Which of these 11 crystals of space group P4/nmm that contain phosphorus has a density of states near the Fermi level of 0.224 states/eV per atom, within 0.010 states/eV per atom? We find out by calculating one candidate after another with r2SCAN in VASP.

Earlier calculations give the mean nearest-neighbour distance for each candidate, as follows.

\begin{tabular}{lr}
\hline
candidate & mean nearest-neighbour distance (Å) \\
\hline
ThP2 & 2.87 \\
ZrNiP2 & 2.45 \\
CaFePF & 2.25 \\
MgAuP & 2.61 \\
LiSnP & 2.47 \\
NbSiP & 2.55 \\
SrSnP & 2.66 \\
ZrCuSiP & 2.51 \\
SrAlP & 2.51 \\
LiFeP & 2.33 \\
MgSnP & 2.54 \\
\hline
\end{tabular}

In earlier results for crystals of space group P4/nmm that contain phosphorus, mean nearest-neighbour distance and density of states near the Fermi level mostly move in opposite directions: a larger mean nearest-neighbour distance, a lower density of states near the Fermi level. That tells us where to look.

First candidate: LiSnP. Its density of states near the Fermi level comes out at 0.426 states/eV per atom. The result is above the target, so we move to a larger mean nearest-neighbour distance. MgAuP has 2.61 Å and gives 0.069 states/eV per atom. On a straight line through the last two points, the target needs a mean nearest-neighbour distance of roughly 2.55 Å. Nearest among those left: NbSiP, at 2.55 Å. It gives 0.218 states/eV per atom. That fits, so the search stops with this crystal after three runs.